### Determination of the share of As replaced by P that gives Al2SbAs (P3m1) a specified mean nearest-neighbour distance

The question considered here is the share of As replaced by P at which Al2SbAs (P3m1) attains a mean nearest-neighbour distance of 2.528 Å, with a tolerance of 0.003 Å. Calculations with MACE-MPA-0, carried out in MACE 0.3.16, are used to answer it. Calculations are available only at 0, 33.3, 66.7 and 100 %.

At 100 %, the starting point, the calculation gives 2.459 Å. A value that is too low at the very edge of the range leaves only one direction open. Accordingly, 66.7 % is tried next, with a result of 2.473 Å. The target has not yet been reached, although the last step went the right way. The next calculation is carried out beyond the previous setting, at 33.3 %, giving 2.486 Å. The direction of the last step was correct, but its size was not sufficient. A run further on, at 0 %, yields 2.528 Å. The value is thus close enough to the target of 2.528 Å, and the search concludes.

The runs described above are listed below in the order in which they were carried out.

| share replaced (%) | mean nearest-neighbour distance (Å) |
|---|---|
| 100 | 2.459 |
| 66.7 | 2.473 |
| 33.3 | 2.486 |
| 0 | 2.528 |